A value of the pressure is sought for which TiNbRu2 (Heusler) has a density of 10.141 g/cm³, within 0.030 g/cm³. The density is calculated with PBEsol using VASP 6.6.1. The available settings are restricted to 0, 5, 10 and 15 GPa.

A first calculation is made at 0 GPa, with the result 9.619 g/cm³. A value that is too low has been obtained up to this point. Given that pressure raises the density, the next run is made at 5 GPa. The result is 9.809 g/cm³. From a straight line through the two latest points, the target is expected at about 13.7 GPa. A run at 15 GPa, the nearest possible setting, gives 10.157 g/cm³. The tolerance is met, and no further runs are needed. In all, three runs were made.

In the table below, each run is given in the order in which it was performed.

<table>
<tr><th>pressure (GPa)</th><th>density (g/cm³)</th></tr>
<tr><td>0</td><td>9.619</td></tr>
<tr><td>5</td><td>9.809</td></tr>
<tr><td>15</td><td>10.157</td></tr>
</table>